**Reaching a target volume per atom in NbP (WC type) by adjusting the biaxial strain in the (10-10) plane**

The target is a volume per atom of 15.416 Å³ for NbP (WC type), with a tolerance of 0.020 Å³. Runs with PET-OMAD-S in UPET 0.3.1 are made at different values of the biaxial strain in the (10-10) plane until it is met. Runs can be carried out at -2.25, -1.5, -0.75 and 0 %, and at no other setting.

The search begins at 0 %, which yields 15.535 Å³.

The value so far is too high. It is known that stretching a crystal usually gives it more volume. The next run therefore uses −1.5 %, which gives 15.318 Å³.

A linear estimate from the last two results points to about −0.82 %. The closest setting that can be used is −0.75 %. It yields 15.421 Å³.

This result is within the tolerance. No further run is needed.